Selecting among crystals of space group I-4 by band gap

The aim was to identify which of 9 crystals of space group I-4 had a band gap of 4.268 eV within 0.200 eV. Candidates were calculated one after the other with LDA in Quantum ESPRESSO. Prior to these calculations, the structures were relaxed with PBE. The mean atomic mass, already known for every candidate, is listed in the following table.

```
candidate,mean atomic mass (u)
Hf2SiGeO8,49
ZrHfGeSnO8,49
Hf5SiN8,74
SiO2,20
Al4As3PO16,26
CaTiRuPbO6,49
HfSnTe4,135
Mg4NbInO8,31
Cu2SiPbSe4,85
```

Previous results on crystals of space group I-4 showed the mean atomic mass and the band gap mostly moving in opposite directions, those with a higher mean atomic mass having a smaller band gap. This guided the search.

For Cu2SiPbSe4, calculated first, the band gap came out as 0.566 eV. As the result was too low, SiO2 followed, with a lower mean atomic mass of 20 u. It gave 5.497 eV. A linear estimate from the last two results indicated a mean atomic mass of about 36 u. The nearest remaining candidate, Mg4NbInO8 (31 u), yielded 2.540 eV. From a straight line through the two latest results, the target was expected near a mean atomic mass of 25 u. We therefore calculated Al4As3PO16, with 26 u, and obtained 4.272 eV. The result met the target of 4.268 eV within the tolerance, and this crystal was taken as the one sought.